### The electron affinity across films that contain gallium and the search for a chosen value

The aim is to identify, among 15 films that contain gallium, one with an electron affinity of 3.6 eV within 0.1 eV, and to this end the candidates are calculated one at a time with optB88-vdW in SIESTA. The calculations start from crystal structures that had already been relaxed with PBE.

Previous calculations supply the band gap of all candidates considered here, which are listed in the following table.

| candidate | crystal structure | film | band gap (eV) |
|---|---|---|---|
| AlGaInP3(010) | Imm2 | 4.0 Å | 1.7 |
| Ga2SbAs(11-20) | R3m | 8.5 Å | 0.8 |
| AlGa2As2N(010) | Imm2 | 7.7 Å | 0.2 |
| GaN(10-10) | wurtzite | 5.6 Å | 1.8 |
| LiGaS2(110) | I-42d | 4.0 Å | 3.1 |
| ScAlGaN3(010) | Imm2 | 8.8 Å | 2.0 |
| BaGa2As2(010) | P2_1/c | 20.2 Å | 0.7 |
| BaLaGaO4(100) | I4mm | 6.0 Å | 1.1 |
| Al2GaP3(010) | Cc | 11.7 Å | 1.3 |
| AlGa2SbAs2(11-20) | P3m1 | 4.2 Å | 1.6 |
| NaGaSe2(101) | I4/mcm | 9.9 Å | 2.0 |
| GaInAs2(11-20) | P3m1 | 8.4 Å | 1.1 |
| Al2Ga3P5(11-20) | R3m | 7.8 Å | 1.4 |
| LiGaSe2(11-20) | R3m | 10.1 Å | 1.0 |
| AlGa2As3(010) | Imm2 | 18.3 Å | 1.0 |

Earlier results for films that contain gallium show that those with a larger band gap mostly have a smaller electron affinity, and this trend guides the choice of candidates.

1. The first candidate is Ga2SbAs(11-20), and its electron affinity is calculated to be 4.0 eV.
2. Because the value exceeds the target, Al2GaP3(010) is tried next, since its band gap of 1.3 eV is larger. It returns 4.3 eV.
3. This result for Al2GaP3(010) departs from the expected trend and moves away from the target, a sign that other factors besides the band gap play a part. The search is therefore continued. Because the value exceeds the target, ScAlGaN3(010) is tried next, since its band gap of 2.0 eV is larger. It returns 2.7 eV.
4. A linear estimate based on the last two results suggests a band gap of about 1.6 eV. Of the remaining crystals, AlGa2SbAs2(11-20) (1.6 eV) lies nearest to this, and its result is 3.7 eV.

With this result, the crystal in question is identified as the one that was sought, after four runs in total.